## Adjusting pressure to reach a chosen mean nearest-neighbour distance in Sn (diamond)

For Sn (diamond), the mean nearest-neighbour distance depends on the pressure. Runs with GFN1-xTB in tblite find the pressure that gives 2.73 Å, within 0.01 Å. Only the settings 0, 1.5, 3 and 6 GPa can be computed.

At 0 GPa, the first run gives 2.82 Å. The value is too high. We know that pressure usually brings the atoms closer together. So we move to 1.5 GPa. The result is 2.79 Å. The direction was right. The next run is at 3 GPa, further along. Result: 2.77 Å. From the last two runs, a straight line puts the target at about 6.0 GPa. At 6 GPa, the closest setting, the run gives 2.74 Å. This is within the tolerance. The search ends.

All runs described above are given below, in order.

| pressure (GPa) | mean nearest-neighbour distance (Å) |
|---|---|
| 0 | 2.82 |
| 1.5 | 2.79 |
| 3 | 2.77 |
| 6 | 2.74 |